### Selection from crystals that contain nitrogen by minimum direct gap

Calculations with LDA in SIESTA were made, one candidate at a time, to find which of 12 crystals that contain nitrogen had a minimum direct gap of 1.360 eV within 0.100 eV.

The candidates, with their mean atomic mass as already known:

| candidate | structure | mean atomic mass (u) |
|---|---|---|
| YSc2Ga2N5 | R3m | 38.83 |
| Al2GaInN4 | Cm | 36.82 |
| Y3Sc2Ga3N8 | Cm | 42.37 |
| Y2BrNF2 | P-6m2 | 51.62 |
| ZrTiI2N2 | Pmm2 | 70.15 |
| Al3InN4 | Cmmm | 31.47 |
| B2PN | P-4m2 | 16.65 |
| Al2InN3 | P-3m1 | 35.13 |
| AsNO | Cc | 34.98 |
| AlIn4N5 | R3m | 55.63 |
| AlIn3B2N6 | Cm | 39.76 |
| AlB2N3 | Imm2 | 15.10 |

Earlier results for crystals that contain nitrogen showed that those with a higher mean atomic mass mostly had a smaller minimum direct gap. This guided the choice of candidates.

The calculation for ZrTiI2N2, taken first, gave 0.242 eV. Being too low, the result pointed to a lower mean atomic mass. AlIn4N5 (55.63 u) was calculated next and gave 0.171 eV. Against the rule of thumb, AlIn4N5 took the result further from the target. The mean atomic mass was clearly not the only factor, and the search continued. Since the value fell short of the target, Y3Sc2Ga3N8, with its lower mean atomic mass of 42.37 u, was taken next, giving 1.399 eV. That result was within the tolerance, and the search among the crystals ended with this one.